We want to find the biaxial strain in the (0001) plane that brings the mean nearest-neighbour distance of MoSe2 (P6_3/mmc) to 2.5021 Å, give or take 0.0020 Å, using PET-MAD-S 1.6+D3(BJ) in UPET. Runs can be done at -3, -1.5, 0, +1.5 and +3 %, but not at any setting in between or beyond.

We start at 0 % and get 2.5246 Å.

So far the value is too high. Since stretching a crystal usually moves its atoms apart, the next setting to try is -3 %, which gives 2.5031 Å.

That is close enough to the target of 2.5021 Å, so the search ends after two runs.